## Finding a crystal with a chosen band gap among crystals that contain gallium

Among 15 crystals that contain gallium, the aim is to find one whose band gap is 3.5 eV, within 0.1 eV. Each candidate is calculated in turn with LDA using SIESTA. The calculations start from structures that had already been relaxed with PBE. The candidates and their known mean atomic mass are as follows:

```
candidate     structure  mean atomic mass (u)
Ga2O3              R-3c                 37.49
GaInO3             C2/m                 46.51
GaIr          CsCl type                130.97
AlGaIn3P3N2          Cm                 56.21
Sc2Al2GaInN6       Amm2                 34.37
Al4GaInAs4P2       Pmm2                 54.51
MgZnGa4O8         F-43m                 35.47
GaPbO2         P6_3/mmc                 77.23
GaCo          CsCl type                 64.33
ScGa3O6           P-3m1                 35.01
Al5GaAs5P            Cm                 50.85
Mn2GaAg4Si         R-3m                 79.90
GaPO4            P3_121                 27.45
GaIn2N3          Cmc2_1                 56.90
AlGa3O6             R-3                 33.21
```

Earlier results for crystals that contain gallium show that those with a higher mean atomic mass mostly have a smaller band gap. This guides the choice of the next candidate. For the first candidate, Mn2GaAg4Si, the result is 0.0 eV. Since the value is too low, the search turns to a lower mean atomic mass, choosing GaPO4 (27.45 u). It gives 4.2 eV. On a straight line through the two latest results, the target corresponds to a mean atomic mass near 36.19 u. Next is MgZnGa4O8, the closest of those left at 35.47 u. It gives 2.6 eV. By a linear estimate from the last two results, the target lies near a mean atomic mass of 30.96 u. The closest remaining candidate is AlGa3O6 (33.21 u), which gives 2.9 eV. The search ended without a match. Judging by the results so far and the rule that guided the search, the wanted crystal should have a mean atomic mass between 27.45 u and 33.21 u, but none of the untried candidates falls in that range. The closest result was that of AlGa3O6, at 2.9 eV.